We want to find the strain along [0001] under uniaxial stress at which the maximum zone-centre phonon frequency without LO shift of YSc2N3 (P-3m1) reaches 606.68 cm⁻¹, within 0.90 cm⁻¹. To answer this, we run PBE calculations in VASP. We are restricted here to a fixed set of settings, namely -2, -1, +1 and +2 %.

We start with +2 % and obtain 592.16 cm⁻¹. Since the first run sat at an extreme setting and gave too low a value, only one direction is left to search. The next run used +1 %. It gave 597.71 cm⁻¹. A straight line through the last two runs reaches the target at about -0.6 %. The nearest setting available is -1 %, which gives 607.28 cm⁻¹. This value is close enough to the target, so the search is finished.

For reference, here are all of these runs again, in the order in which they were made.

```
strain (%)  max. phonon at Γ, no LO shift (cm⁻¹)
2                                         592.16
1                                         597.71
-1                                        607.28
```